### Which share of Cl replaced by I brings Cs2SnPbCl6 (P4/mmm) to the target formation energy?

The aim is to find the share of Cl replaced by I at which Cs2SnPbCl6 (P4/mmm) reaches a formation energy of -1.67 eV/atom, to within 0.02 eV/atom. We use PBE calculations, run in SIESTA. Calculations are only available at the following settings: 0, 16.7, 50, 83.3 and 100 %.

The starting point is 83.3 %, with a result of -1.30 eV/atom. This is above the target, and one point is not enough to show which way to move. A second run at 50 % gives -1.44 eV/atom. The last step went the right way but not far enough, so we go further, to 0 %. That gives -1.68 eV/atom. That falls within the tolerance, which finishes the search after three runs. To hit -1.67 eV/atom exactly, interpolation between the runs points to about 2.1 %.

Here is a summary of all the runs above, listed in the order we ran them.

\begin{tabular}{lr}
\hline
share replaced (\%) & formation energy (eV/atom) \\
\hline
83.3 & -1.30 \\
50 & -1.44 \\
0 & -1.68 \\
\hline
\end{tabular}